# Identification of a crystal with the required formation energy among crystals that contain mercury

Sought is the crystal among 9 crystals that contain mercury with a formation energy of -0.5206 eV/atom, within 0.0200 eV/atom. The formation energy is calculated one candidate at a time with r2SCAN+SOC in the unnamed code.

Values of mean nearest-neighbour distance already calculated for the candidates are collected in the following table.

```
candidate           mean nearest-neighbour distance (Å)
Zr4Ti4Ag3Hg (I4mm)                               2.8663
Ta2HgMo (Heusler)                                2.8443
Hg6Te3SeS2 (P31m)                                2.6448
HgGeTeS (P4/mmm)                                 2.8542
CdHgTeS (P3m1)                                   2.6228
Na2MgHg (P6_3/mmc)                               3.0243
HgZnTe2 (P6_3mc)                                 2.6964
ZnHg2Te3 (C2)                                    2.6799
BeCdHgSe3 (P3m1)                                 2.4369
```

For crystals that contain mercury, earlier calculations indicate that the formation energy is mostly higher where the mean nearest-neighbour distance is larger. Candidates are selected with this in mind. For Zr4Ti4Ag3Hg, the first candidate, the formation energy comes out as -0.0926 eV/atom. The result is too high. CdHgTeS, whose mean nearest-neighbour distance is smaller at 2.6228 Å, follows and gives -0.3844 eV/atom. Too high. A smaller mean nearest-neighbour distance is chosen next, that of BeCdHgSe3 (2.4369 Å), which yields -0.5477 eV/atom. The search was ended without a match. From the results obtained and the rule applied in the search, the wanted crystal is expected to have a mean nearest-neighbour distance between 2.4369 Å and 2.6228 Å, but none of the untried candidates falls in this range. The closest value was found for BeCdHgSe3, at -0.5477 eV/atom.